Tuning the lattice parameter c of Ni3PtSi4 (Pm) by pressure

At which pressure does the lattice parameter c of Ni3PtSi4 (Pm) come to 5.7509 Å, within 0.0050 Å? We answer this with calculations using PBE in VASP 6.6.1. The settings available for the runs were 0, 2.5, 5 and 7.5 GPa, and no others.

We start at 7.5 GPa, which gives 5.6574 Å. The value so far is too low. Since pressure usually shortens the lattice parameters, the next setting should lie on the side that corrects this, so we try 2.5 GPa, which gives 5.7193 Å. Going by a straight line through the last two runs, the target lies at about -0.1 GPa. So the next run is at 0 GPa, the nearest possible setting, which gives 5.7541 Å. Since the result now agrees with the target within the tolerance, no further runs are needed.

Below is the full list of runs from this part of the work, in chronological order.

| pressure (GPa) | c (Å) |
|---|---|
| 7.5 | 5.6574 |
| 2.5 | 5.7193 |
| 0 | 5.7541 |